**How the biaxial strain in the (0001) plane must be set to reach the wanted density in LaCuO2 (R-3m)**

The density of LaCuO2 (R-3m) is to be brought to 5.462 g/cm³, within 0.020 g/cm³, by choosing the biaxial strain in the (0001) plane. Each run is an HSE06 calculation in the unnamed code. The runs are restricted to -2.4, -1.2, 0, +1.2 and +2.4 %, and no other settings are available.

We start at +2.4 % and obtain 5.222 g/cm³. At present the value is too low. It is known that stretching a crystal usually lowers its density, so the search moves to +1.2 %. This gives 5.301 g/cm³. Linearly, the target would lie at about -1.2 %. The closest setting available is -1.2 %. It gives 5.467 g/cm³. That is close enough to the target, so we stop here.